## Finding a crystal with a set mean nearest-neighbour distance among crystals that contain titanium

Among 11 crystals that contain titanium, one with a mean nearest-neighbour distance of 1.904 Å is sought. The tolerance is 0.020 Å. Candidates are calculated one after another with r2SCAN+D3(BJ) in the unnamed plane-wave code.

The following table gives the mean atomic mass of each candidate, known beforehand.

```
candidate	structure	mean atomic mass (u)
Zr3TiO8	Pm-3m	37.5
TiPtSe2S2	Pm	77.5
MgTiO3	R-3	24.0
TiSi	Pnma	38.0
Mg2TiSiO6	R3	22.1
ZrTiZn2O6	C2/m	36.6
Ti3Te5Se	R3	95.6
CaTiO3	R3c	27.2
Hf2TiTaN2	Amm2	102.3
Ti3ReS8	Pmm2	48.9
TiNb4N5	I4/mmm	49.0
```

For crystals that contain titanium, earlier results link mean atomic mass and mean nearest-neighbour distance. A higher value of one mostly comes with a higher value of the other. The choice of candidates follows this. The search starts with Ti3ReS8. The result is 2.401 Å. The value is above the target. The next candidate should have a lower mean atomic mass. Mg2TiSiO6 has 22.1 u, and it gives 1.848 Å. A linear estimate from the last two results gives a mean atomic mass of about 24.8 u. The closest remaining candidate is MgTiO3, with 24.0 u. Its result is 1.896 Å. The result matches the target of 1.904 Å within the tolerance. The search ends with this crystal.